## Selection of crystals that contain tin by maximum zone-centre phonon frequency without LO shift

The aim is to identify, among 9 crystals that contain tin, a crystal whose maximum zone-centre phonon frequency without LO shift is 719.92 cm⁻¹ within 30.00 cm⁻¹. Calculations with MACE-MPA-0 in MACE are performed on one candidate at a time.

The table below lists the volume per atom of every candidate, taken from earlier calculations.

```
candidate   structure  volume per atom (Å³)
Ge3Sn4Pb3        Imm2                  33.6
CdSnTe2          R-3m                  30.7
Ba2Sn2SO5        Pmmm                  16.7
LiSnH3           P4mm                  17.9
TaInSn2O6      P4/mmm                  14.1
K2HgSnBr6      P4/mmm                  37.5
Ge2SnC            R3m                  19.5
Mg2CdSnSe4     P4/mmm                  23.5
Ge2SnO6          C222                  18.7
```

Prior results for crystals that contain tin suggest that the maximum zone-centre phonon frequency without LO shift is mostly lower where the volume per atom is larger, and the search makes use of this relation.

The first calculation concerns Ge3Sn4Pb3 and yields a maximum zone-centre phonon frequency without LO shift of 180.27 cm⁻¹.

This result is too low, so a crystal with a smaller volume per atom is taken next: Ge2SnC, whose volume per atom is 19.5 Å³. It gives 536.28 cm⁻¹.

The value lies below the target. The next candidate is therefore Ba2Sn2SO5, with a smaller volume per atom of 16.7 Å³, and its calculation yields 555.20 cm⁻¹.

As the result is too low, TaInSn2O6 is chosen next, its volume per atom of 14.1 Å³ being smaller. It produces 714.45 cm⁻¹.

Accordingly, this is the crystal sought, and no further candidates need to be examined.